### Which pressure brings SiO2 (P6_3/mmc) to the wanted mean nearest-neighbour distance?

We calculate the mean nearest-neighbour distance of SiO2 (P6_3/mmc) with PBE in VASP 6.6.1 at several values of the pressure, and stop when it reaches 1.595 Å within 0.001 Å. We restrict the search to 0, 2, 4 and 6 GPa, since the setup allows runs at these settings only.

At 0 GPa, the first calculation yields 1.615 Å. The result so far is too high. Since pressure usually brings the atoms closer together, the search moves to 4 GPa, which gives 1.601 Å. A linear estimate from the last two runs puts the target near 5.7 GPa. We run the nearest available setting, 6 GPa, and get 1.595 Å. This falls within the tolerance, which completes the search in three runs.